Tuning the volume per atom of FeNi (P4/mmm) by means of the pressure

For FeNi (P4/mmm), we look for the pressure giving a volume per atom of 10.838 Å³, accepting results within 0.040 Å³. The calculations use PBE in CP2K 2026.2. The workflow supports runs at the following settings only: 0, 5, 10 and 15 GPa.

The search begins with a run at 0 GPa. The result is 11.388 Å³. Because pressure lowers the volume per atom and the current value is too high, the workflow selects 5 GPa as the next setting. It returns 11.096 Å³. A straight line through the last two runs reaches the target at about 9.4 GPa. The nearest available setting is 10 GPa, which gives 10.842 Å³. That is within the tolerance of the target value, and no further runs are needed.